Setting the in-plane stress of Al4SnO8 (C2/m) by adjusting the biaxial strain in the (001) plane

This page records a search for the biaxial strain in the (001) plane at which the in-plane stress of Al4SnO8 (C2/m) comes to -5.10 GPa, with a tolerance of 0.50 GPa. All runs use PBEsol in the unnamed plane-wave code. Only the settings -1.5, -0.75, +0.75 and +1.5 % are available for runs.

At -0.75 %, the first value obtained is -2.61 GPa. The current value is too high. It is known that more stretching needs more tensile stress, so -1.5 % is the sensible next step. The run at -1.5 % gives -5.16 GPa. That is within the tolerance, and the search is complete. By interpolation between the runs, exactly -5.10 GPa would fall at about -1.482 %.